Which of 13 elemental crystals has a bulk modulus of 165 GPa, to within 10 GPa? The bulk modulus is obtained candidate by candidate from LDA calculations in VASP. The table below lists the mean nearest-neighbour distance of each candidate, taken from earlier calculations.

```
candidate  structure  mean nearest-neighbour distance (Å)
Te             Pm-3m                               3.1400
C            diamond                               1.5319
Pb               fcc                               3.4564
Ge             Pm-3m                               2.6569
Sc               fcc                               3.1623
Co               hcp                               2.4079
Fe               fcc                               2.3876
S              Pm-3m                               2.5324
Mn               bcc                               2.3605
Ag               fcc                               2.8306
Sn           diamond                               2.8045
S             P3_221                               2.0811
Hf            P6/mmm                               2.8793
```

Earlier calculations on elemental crystals indicate that mean nearest-neighbour distance and bulk modulus mostly move in opposite directions: a larger mean nearest-neighbour distance usually accompanies a lower bulk modulus. The candidates are chosen accordingly.

1. For the first candidate, S (Pm-3m), the calculation gives 102 GPa.
2. The value lies below the target. The search therefore moves to Mn, with a smaller mean nearest-neighbour distance of 2.3605 Å, and obtains 330 GPa.
3. A straight line through the last two results places the target at a mean nearest-neighbour distance of about 2.4849 Å. Of the remaining candidates, Co comes closest (2.4079 Å) and gives 273 GPa.

The search ended without a match. The results so far and the rule that guided the search place the wanted crystal at a mean nearest-neighbour distance between 2.4079 Å and 2.5324 Å, but none of the untried candidates lies in that range. The closest result was that of S (Pm-3m), at 102 GPa.